To pin down the biaxial strain in the (111) plane at which CsHgF3 (cubic perovskite) had a volume per atom of 19.836 Å³, within 0.030 Å³, a series of PET-OMat-S runs was made in UPET 0.3.1. Only a fixed set of settings was available for the simulations: -3.6, -2.4, -1.2 and 0 %.

The first run, at 0 %, gave 20.410 Å³. The value so far was too high. Since stretching a crystal usually gives it more volume, the next run used -2.4 %, which gave 20.024 Å³. A linear estimate from the last two runs put the target near -3.6 %, so the run was made at -3.6 %, the closest setting available. It gave 19.842 Å³. With that, the target of 19.836 Å³ was met, and the search stopped.